I search 8 crystals of three elements for a minimum direct gap of 1.343 eV ± 0.060 eV, calculating one candidate after another with HSE06 in VASP 6.6.1. Before these calculations, all structures were relaxed with r2SCAN+rVV10.

The table shows the mean atomic mass, which is known for all candidates.

| candidate | structure | mean atomic mass (u) |
|---|---|---|
| Mo2Te3S | Imm2 | 101 |
| GeSb2Se4 | R3m | 90 |
| W2TeSe3 | P3m1 | 122 |
| Sn8TeO7 | Cm | 74 |
| B3PN2 | R32 | 15 |
| B2PN | Amm2 | 17 |
| NiPSe3 | R-3 | 65 |
| GeSnS4 | P-3m1 | 53 |

For crystals of three elements, earlier results show mean atomic mass and minimum direct gap mostly moving in opposite directions: a higher mean atomic mass usually means a smaller minimum direct gap. I pick candidates accordingly. The first candidate is B3PN2, and its minimum direct gap comes out as 3.108 eV. The result is above the target. Next is GeSb2Se4, whose mean atomic mass is higher at 90 u. It gives 0.349 eV. Drawing a straight line through the last two points, I expect the target at a mean atomic mass of roughly 63 u. I pick NiPSe3 (65 u) and get 2.493 eV. Fitting a straight line to the last two results gives a mean atomic mass of about 78 u. The nearest candidate left is Sn8TeO7, at 74 u, which gives 1.857 eV. After four runs, I find no untried candidate with a mean atomic mass between 74 u and 90 u, which is the range where the results so far and the search rule place the wanted crystal. The closest result was that of Sn8TeO7, at 1.857 eV.